At what biaxial strain in the (0001) plane does the volume per atom of BeSe (wurtzite) come to 17.4 Å³, within 0.1 Å³? This is settled by calculations with PBEsol in VASP 6.6.1. Calculations are available only at -3, -1.5, 0, +1.5 and +3 %.

A first calculation at 0 % gives 16.9 Å³.

Since stretching a crystal usually gives it more volume and the present value is too low, +3 % is the natural next setting. It yields 17.8 Å³.

A straight line through the last two runs reaches the target at about +1.7 %. The nearest available setting, +1.5 %, gives 17.4 Å³.

This lies within the tolerance, and the search ends after three runs.